## Selection of a crystal with a given minimum direct gap from crystals that contain arsenic

Which of 12 crystals that contain arsenic has a minimum direct gap of 2.4 eV, within 0.1 eV? The minimum direct gap is calculated with LAK in VASP, one candidate at a time. The crystal structures were relaxed beforehand with PBEsol. Each candidate is listed with its mean atomic mass, which is known beforehand.

| candidate | structure | mean atomic mass (u) |
|---|---|---|
| Ga5Sb2As2P | R3m | 77.3 |
| AlGa2AsP2 | P3m1 | 50.5 |
| Ga2In3AsP4 | Imm2 | 68.3 |
| Al4SbAs2P | Cm | 51.3 |
| GaInAs2 | R3m | 83.6 |
| In8AsP7 | Fmm2 | 75.6 |
| Ga5SbAs2P2 | R3m | 68.2 |
| In4As3P | R3m | 89.4 |
| TaAsO4 | Cmmm | 53.3 |
| NaBeAs | P6_3/mmc | 35.6 |
| In2CuAsS2 | I-4m2 | 72.0 |
| Ga2InAsP2 | Imm2 | 65.2 |

In earlier results for crystals that contain arsenic, the mean atomic mass and the minimum direct gap mostly change in opposite directions: a higher mean atomic mass is accompanied by a smaller minimum direct gap. The choice of candidates follows this trend. The first crystal calculated is Ga2InAsP2, with a minimum direct gap of 1.7 eV. As the value lies below the target, Al4SbAs2P is selected, having a lower mean atomic mass of 51.3 u. It gives 1.6 eV. With Al4SbAs2P, the distance to the target increases, so the mean atomic mass cannot be the only relevant quantity. The search is carried on. Since the result is too low, a lower mean atomic mass is required. The candidate NaBeAs (35.6 u) gives 2.4 eV. The crystal looked for is thus identified, its result matching the target of 2.4 eV.